This report covers a search for the share of Ga replaced by Al that gives GaInCu2O4 (P-3m1) a density of 5.6 g/cm³ within 0.1 g/cm³, based on MACE-MPA-0 calculations in MACE. The search is confined to 0, 33.3, 66.7 and 100 %, since runs are possible at these settings only.

The initial calculation is made at 0 % and returns 6.0 g/cm³.

With 33.3 %, the next run gives 5.9 g/cm³. This follows from the first run, which used the outermost setting and returned a value that was too high, so only one side of the range was left to search.

Not far enough yet. At 66.7 %, further along, the value is 5.8 g/cm³.

The last step went the right way but not far enough. The next run, at 100 %, gives 5.6 g/cm³.

This is within tolerance of the target, and the search ends.